Which of the crystals of space group Fm-3m meets the formation energy requirement

The goal is a formation energy of -2.872 eV/atom, within 0.100 eV/atom, and the candidates are 10 crystals of space group Fm-3m. Calculations with PBEsol in Quantum ESPRESSO 7.5 are done for one candidate at a time. From earlier calculations, the mean nearest-neighbour distance is already known for each candidate. The values are as follows.

```
candidate  mean nearest-neighbour distance (Å)
Ba2NbAlO6                                2.142
NaHf2BiO6                                2.201
Ba2NbRuO6                                2.170
VMo3                                     2.670
BaCaLi2H6                                2.048
Sr2FeCoO6                                2.039
Ni3Si                                    2.386
Ba2YTaO6                                 2.212
CuAu7                                    2.851
CuPt7                                    2.742
```

In earlier results for crystals of space group Fm-3m, the mean nearest-neighbour distance and the formation energy mostly rise together, so that a larger mean nearest-neighbour distance tends to mean a higher formation energy. The candidates are picked with this in mind. We start with CuPt7, which gives -0.074 eV/atom. That is too high. A candidate with a smaller mean nearest-neighbour distance is needed, so Ba2NbAlO6 (2.142 Å) comes next and gives -3.057 eV/atom. A linear estimate puts the target at a mean nearest-neighbour distance of about 2.179 Å. Of the remaining crystals, Ba2NbRuO6 comes closest with 2.170 Å, and its calculation gives -2.532 eV/atom. After three runs, the search ends without a match. The results so far, together with the rule that guided the search, place the wanted crystal at a mean nearest-neighbour distance between 2.142 Å and 2.170 Å. None of the remaining candidates falls in that range. The closest result was that of Ba2NbAlO6, at -3.057 eV/atom.